To find the biaxial strain in the (001) plane for which the band gap of La2AlFeO6 (C2/m) is 0.59 eV (within 0.01 eV), I ran a series of PBE calculations in Quantum ESPRESSO. Only -1.2, 0, +1.2 and +2.4 % can be used as settings.

At 0 %, the first calculation yields 0.67 eV.

Because the result is too high and a single point gives no direction, the next run was at +1.2 %. It yields 0.74 eV.

Drawing a straight line through the two most recent results puts the target at roughly -1.4 %. The nearest setting I can use is -1.2 %. It gives 0.59 eV.

That is close enough to the target of 0.59 eV, and no further runs were needed.

All runs discussed above are listed in the table that follows, from first to last.

| strain (%) | band gap (eV) |
|---|---|
| 0 | 0.67 |
| 1.2 | 0.74 |
| -1.2 | 0.59 |